A target minimum direct gap among crystals of space group I-4 that contain arsenic

Among 9 crystals of space group I-4 that contain arsenic, the task is to find a crystal whose minimum direct gap is 1.17 eV to within 0.09 eV. The minimum direct gap is calculated with HSE06, in VASP, candidate by candidate. Each structure had first been relaxed with r2SCAN. The candidates are listed below with their mean atomic mass, which is already known.

```
candidate,mean atomic mass (u)
AlAsS4,38
ZnBeSn2As4,76
BeHgSn2As4,93
GaAsS4,45
Al4As2PN,38
BAsO4,25
Be2GeSnAs4,64
AlIn2AsN4,48
InAsS4,53
```

Earlier results for crystals of space group I-4 that contain arsenic show that those with a higher mean atomic mass mostly have a smaller minimum direct gap, which guides the choice.

The first candidate is InAsS4, with a minimum direct gap of 3.43 eV.

The last result is too high, so a crystal with a higher mean atomic mass comes next: ZnBeSn2As4, at 76 u. It gives 1.15 eV.

The search ends with this crystal, which meets the target after two runs.